**Finding the biaxial strain in the (001) plane at which AlGaIn2N4 (Cm) reaches a target mean nearest-neighbour distance**

To answer at which biaxial strain in the (001) plane the mean nearest-neighbour distance of AlGaIn2N4 (Cm) reaches 2.009 Å within 0.001 Å, runs with PET-OMat-S in UPET are carried out. Only the settings 0, +0.8, +1.6 and +2.4 % were available for the runs.

Starting at 0 %, the calculation gives 1.995 Å. It is known that stretching a crystal usually moves its atoms apart. With the present value too low, the next run therefore uses +1.6 %, which yields 2.007 Å. The last step went the right way but not far enough, so the next run is at +2.4 %, further on. It gives 2.012 Å. The search ends without a match. Between +1.6 % and +2.4 %, which are neighbours among the available settings, the result passes the target of 2.009 Å, yet both values stay outside the tolerance. Of the two, +1.6 % comes closest, at 2.007 Å, and linear interpolation places the target near +1.92 %.

For reference, every run discussed in this section is collected in the following table in chronological order.

\begin{tabular}{lr}
\hline
strain (\%) & mean nearest-neighbour distance (Å) \\
\hline
0 & 1.995 \\
1.6 & 2.007 \\
2.4 & 2.012 \\
\hline
\end{tabular}